# Selecting a crystal by ionisation energy among films that contain zinc

Task: among 10 films that contain zinc, find one with an ionisation energy of 5.555 eV (tolerance 0.070 eV). Method: LAK, in VASP 6.6.1, one candidate per run. The crystal structures were relaxed beforehand with PBEsol. Values of band gap from earlier calculations are as follows.

```
candidate        crystal structure                     film  band gap (eV)
MgZnGe3O8(100)                   –  10 Å, Zn at the surface           3.89
ZnSe(10-10)               wurtzite                   13.8 Å           2.51
Mg4ZnO5(100)                     –   9 Å, Mg at the surface           0.34
Mg3ZnSn2O6(100)                  –  13 Å, Sn at the surface           2.08
Zn3HgS4(010)                    Cm                    9.6 Å           2.50
ZnCdSeS(11-20)                P3m1                    8.1 Å           2.68
Sr3Zn2S5(001)                    –  15 Å, Zn at the surface           0.81
Zn5TeSeS3(100)                Imm2                    7.9 Å           2.10
ZnGeN2(010)                 Pna2_1                   12.8 Å           2.19
ZnHg4Se5(11-20)                R3m                    8.5 Å           1.11
```

The choice is guided by earlier results for films that contain zinc, in which those with a larger band gap mostly also have a higher ionisation energy.

First candidate: ZnGeN2(010), with an ionisation energy of 6.236 eV. The result exceeds the target. Next: ZnHg4Se5(11-20), whose band gap is smaller (1.11 eV). Result: 5.593 eV. This crystal is the one sought, and the search ends.